To find the strain along [001] under uniaxial stress that brings the density of SiGeN2O (Cm) to 3.716 g/cm³ (tolerance 0.007 g/cm³), we ran a series of PBEsol calculations in VASP. Within this study, runs can be made at -2.4, -1.2, 0, +1.2 and +2.4 % and at no other setting.

A first calculation at 0 % results in 3.749 g/cm³. At this stage the result was too high. It is known that stretching a crystal usually lowers its density, so +1.2 % was chosen next, giving 3.714 g/cm³. Since this result is within the tolerance, no further runs were needed. In total, the search took two runs. The interpolated setting for exactly 3.716 g/cm³ is about +1.13 %.